For Bi3SbTe4Se2 (Pm), the aim is a volume per atom of 32.6 Å³, within 0.1 Å³, and the biaxial strain in the (010) plane needed for it is sought through calculations with PET-MAD-S 1.6+D3(BJ) in UPET 0.3.1. Runs could be performed at -2, -1, 0, +1 and +2 % and at no other settings.

To begin with, a run at 0 % gives 32.2 Å³.

The value so far was too low. Since stretching a crystal usually gives it more volume, the next run moved to +1 %, which gave 32.6 Å³. The result falls within the tolerance, which concluded the search.